# Picking out one of the crystals that contain molybdenum by its volume per atom

Goal: find a crystal among 10 crystals that contain molybdenum with a volume per atom of 14.0 Å³ ± 0.2 Å³. Each candidate gets its own PBE run in VASP. The candidates, with their mean atomic mass, which is known already:

\begin{tabular}{lrr}
\hline
candidate & structure & mean atomic mass (u) \\
\hline
Na2MoO4 & spinel & 29.4 \\
VNi4Mo & C2/m & 63.6 \\
Ti3Mo4 & C2/m & 75.3 \\
ReMoP2 & P-3m1 & 86.0 \\
Al6Co2Mo3 & P-1 & 51.6 \\
Zr2NbMo2C5 & I4/mmm & 52.7 \\
TiTaMo2 & P2/m & 105.2 \\
TiAlWMo & F-43m & 88.7 \\
Cr3Mo2Ge3C & P6\_3/mcm & 64.2 \\
VMoGe4 & P6\_222 & 72.9 \\
\hline
\end{tabular}

Earlier results for crystals that contain molybdenum show that those with a higher mean atomic mass mostly have a larger volume per atom as well. That guides which candidate to try.

I started with TiTaMo2, which gives a volume per atom of 16.5 Å³. Too high. Going to a lower mean atomic mass, I picked Ti3Mo4 (75.3 u), which gives 16.0 Å³. That's too high, so next is a crystal with a lower mean atomic mass: Al6Co2Mo3, at 51.6 u. It gives 14.3 Å³. The result is above the target, so the next candidate should have a lower mean atomic mass. Na2MoO4 has 29.4 u and comes out at 14.0 Å³. So this crystal is the one, and no further candidates need checking.